To find where the density of Zn2Si (antifluorite) comes to 5.232 g/cm³, within 0.010 g/cm³, we vary the biaxial strain in the (001) plane and calculate each setting with HSE06 in the unnamed code. Only the settings -2, -1, 0, +1 and +2 % are available for calculation.

We start at 0 % and obtain 5.116 g/cm³.

The current value is too low. It is known that stretching a crystal usually lowers its density, so the search shifts to −1 % and finds 5.171 g/cm³.

A linear estimate places the target around −2.1 %. We take the nearest setting, −2 %, and obtain 5.229 g/cm³.

That is within the tolerance, so the search stops here.

The table that follows brings the runs together in the order in which we performed them.

```
strain (%)  density (g/cm³)
0                     5.116
−1                    5.171
−2                    5.229
```